This record covers a search among 14 crystals that contain yttrium for a minimum direct gap of 7.24 eV within 0.20 eV. The minimum direct gap of each candidate was calculated individually, using PBE0@PBE in GPAW 26.7.0. Structural relaxation had been done separately, with PBEsol. Known values of the mean atomic mass for the candidates are tabulated below.

| candidate | structure | mean atomic mass (u) |
|---|---|---|
| YTaSi2O8 | I-4m2 | 37.83 |
| Y2TeSe2 | I-4m2 | 92.67 |
| YAl2InN4 | I-4 | 39.21 |
| KYHf2S6 | Amm2 | 67.73 |
| Y2SiGeO7 | Cm | 35.50 |
| YGaP2 | P3m1 | 55.14 |
| LaYHf2O7 | Imma | 63.34 |
| Y5GaN6 | P-6m2 | 49.86 |
| YAlSe3 | R32 | 70.56 |
| Li2YBiS4 | C2/m | 55.00 |
| RbYTe2 | R-3m | 107.39 |
| KYF4 | R-3m | 34.00 |
| YTaO4 | Pmn2_1 | 55.64 |
| LaYAl2O6 | R32 | 37.78 |

The choice was guided by earlier results for crystals that contain yttrium, among which a higher mean atomic mass mostly went with a smaller minimum direct gap.

Run one was done for Li2YBiS4 and gave 3.82 eV. With the result too low, the search moved to a lower mean atomic mass: KYF4 (34.00 u), which gave 10.24 eV. A straight line through the last two results put the target at a mean atomic mass of about 43.81 u. Of the remaining candidates, YAl2InN4 came nearest (39.21 u) and gave 4.05 eV. A linear estimate from the last two results placed the target near a mean atomic mass of 36.53 u. The closest remaining candidate, Y2SiGeO7 at 35.50 u, returned 7.13 eV. This crystal satisfied the criterion, and the search was closed.